# Tuning the shear modulus of ScN (rock salt) by share of Sc replaced by Al

Here we look for the share of Sc replaced by Al at which the shear modulus of ScN (rock salt) equals 189 GPa, within 3 GPa, based on LDA calculations in VASP 6.6.1. Runs are available only at the following settings: 0, 50, 75 and 100 %.

The first calculation is done at 0 % and comes out at 176 GPa.

The search started at one end of the range of settings. That first value was too low, so the search has to head the other way. Trying 50 % gives 187 GPa.

That is within the tolerance, so the search ends here.